### Finding the biaxial strain in the (0001) plane that gives PdTe2 (CdI2 type) a target in-plane stress

At which biaxial strain in the (0001) plane does the in-plane stress of PdTe2 (CdI2 type) reach 1.06 GPa, within 0.20 GPa? Calculations with PBE in VASP answer this. Calculations are available only at the following settings: -2, -1, +1 and +2 %.

At +2 %, the result is 2.08 GPa. So far the result is too high. It is known that more stretching needs more tensile stress. The search therefore continues with -1 % and obtains -1.11 GPa. The linear estimate from the last two runs is about +1.0 %. We take +1 %, the nearest setting available, and obtain 1.06 GPa. The result is close enough to the target of 1.06 GPa, and the search stops here.

Each run mentioned so far appears in the table below, listed in the order of calculation.

```
strain (%)	in-plane stress (GPa)
2	2.08
-1	-1.11
1	1.06
```